The question: which of 10 crystals of three elements has a formation energy of -2.838 eV/atom, within 0.100 eV/atom? The formation energy is calculated with MACE-MPA-0+D3(BJ) in MACE, one candidate at a time.

Earlier calculations give the mean nearest-neighbour distance of each candidate. The table lists these values.

| candidate | structure | mean nearest-neighbour distance (Å) |
|---|---|---|
| MgZnBr4 | P2/m | 2.64 |
| WMo3S8 | Pmm2 | 2.41 |
| Zr3HfO8 | Cm | 2.02 |
| Ge2CO6 | C2 | 1.56 |
| AlBiSb2 | P-4m2 | 2.75 |
| NbCu3S4 | P-43m | 2.33 |
| NaTaO3 | R3c | 2.05 |
| BaZrO3 | cubic perovskite | 2.29 |
| Mg3ZnO4 | C2/m | 2.10 |
| Y4As2S3 | P-6m2 | 2.73 |

For crystals of three elements, mean nearest-neighbour distance and formation energy tend to rise together. A larger mean nearest-neighbour distance mostly means a higher formation energy. This trend steers the search.

The search begins with AlBiSb2, which gives 0.148 eV/atom. The last result is too high. So the next candidate has a smaller mean nearest-neighbour distance: Zr3HfO8, at 2.02 Å. It gives -3.543 eV/atom. Drawing a straight line through the last two results gives about 2.16 Å for the mean nearest-neighbour distance. Of those left, Mg3ZnO4 (2.10 Å) is nearest: -2.605 eV/atom. Linear estimate from the last two results: mean nearest-neighbour distance about 2.08 Å. Closest remaining candidate NaTaO3 (2.05 Å) gives -2.861 eV/atom. This crystal is the one sought. The search took four runs.